Picking from crystals that contain boron by width of the top valence band

I look for a width of the top valence band of 2.03 eV, within 0.20 eV, among 11 crystals that contain boron. The calculations are done with PBEsol in the unnamed code, one crystal at a time. Here is the shortest interatomic distance of each candidate, as found in earlier calculations.

| candidate | structure | shortest distance (Å) |
|---|---|---|
| BAs | zinc blende | 2.06 |
| B4C | Cm | 1.43 |
| B6P | R-3m | 1.73 |
| BP | zinc blende | 1.96 |
| Al3BC | P6_3/mmc | 2.00 |
| BAs | P6_422 | 2.11 |
| BaZnBO3F | P-6 | 1.38 |
| BP | P4_2/mnm | 1.94 |
| B2O3 | Cmc2_1 | 1.38 |
| AlBN2 | chalcopyrite | 1.60 |
| B6As | R-3m | 1.73 |

Earlier results for crystals that contain boron show that those with a larger shortest interatomic distance mostly have a larger width of the top valence band. I use this to guide my choice.

My first choice is B2O3, with a result of 0.56 eV.

That is too low, so I turn to a crystal with a larger shortest interatomic distance: AlBN2, at 1.60 Å. It gives 1.08 eV.

A straight line through the last two results puts the target at a shortest interatomic distance of about 2.00 Å. Of the crystals left, Al3BC comes nearest, at 2.00 Å, and it gives 2.08 eV.

The result lies within the tolerance of the target, which makes this the crystal I wanted.